Adjusting strain along the line at right angles to a shortest lattice vector under uniaxial stress in C (single layer) until the mean nearest-neighbour distance matches the target

I am searching for the strain along the line at right angles to a shortest lattice vector under uniaxial stress that brings the mean nearest-neighbour distance of C (single layer) to 1.4220 Å, within 0.0007 Å. Each run is a PET-OMAD-S calculation in UPET. Runs are possible at 0, +1.2, +2.4 and +4.8 % and at no other setting.

First setting tried: 0 %. Result: 1.4207 Å. Result is too low. From physics, stretching a crystal usually moves its atoms apart. Next I ran +2.4 %, and it gave 1.4273 Å. Target bracketed by 0 % and +2.4 %. Next run at +1.2 %, in between: 1.4240 Å. I have to stop without a match. The target of 1.4220 Å falls between the results for 0 % and +1.2 %, and no setting lies between those two. Neither result is close enough. 0 % comes nearest, at 1.4207 Å. Interpolating linearly, the target would be reached at about +0.5 %.

All runs from this entry, in the order I carried them out, are in the table below.

| strain (%) | mean nearest-neighbour distance (Å) |
|---|---|
| 0 | 1.4207 |
| 2.4 | 1.4273 |
| 1.2 | 1.4240 |